## Matching a specified surface energy among films that contain indium

The question is which of 14 films that contain indium has a surface energy equal to 0.347 J/m² to within 0.060 J/m². Candidates are calculated one after another with r2SCAN, using the unnamed code. For each candidate, the mean nearest-neighbour distance from earlier calculations is as follows.

| candidate | crystal structure | film | mean nearest-neighbour distance (Å) |
|---|---|---|---|
| AlGa2In2P5(010) | Cm | 4.0 Å | 2.33 |
| ScInCdO4(11-20) | R3m | 8.7 Å | 2.08 |
| Ga2In3As3P2(11-20) | R3m | 4.1 Å | 2.42 |
| MgAlInO4(11-20) | R3m | 5.0 Å | 1.90 |
| InCdSbS(11-20) | R3m | 6.6 Å | 2.59 |
| In2PN(11-20) | P3m1 | 3.9 Å | 2.16 |
| In6PN5(10-10) | P31m | 10.9 Å | 2.15 |
| InSb(110) | zinc blende | 7.0 Å | 2.83 |
| ScInPdPt(110) | F-43m | 6.9 Å | 2.74 |
| Al2In2CoAu(11-20) | R-3m | 8.4 Å | 2.48 |
| Sc2InN3(10-10) | P-3m1 | 14.0 Å | 2.15 |
| GaInSbAs(11-20) | R3m | 4.4 Å | 2.52 |
| Al3InSb3As(11-20) | R3m | 17.3 Å | 2.59 |
| GaInN2(010) | R-3m | 4.8 Å | 2.13 |

The choice is guided by earlier results for films that contain indium: in these, the surface energy is mostly lower where the mean nearest-neighbour distance is larger. Candidate 1: AlGa2In2P5(010). Calculated surface energy: 0.654 J/m². Above target. Selecting a larger mean nearest-neighbour distance: Ga2In3As3P2(11-20), mean nearest-neighbour distance 2.42 Å, result 0.497 J/m². Linear estimate: target at mean nearest-neighbour distance ≈ 2.51 Å. Nearest remaining candidate: GaInSbAs(11-20), mean nearest-neighbour distance 2.52 Å. Result: 0.334 J/m². The value lies within the tolerance around the target of 0.347 J/m², so this crystal is the one sought.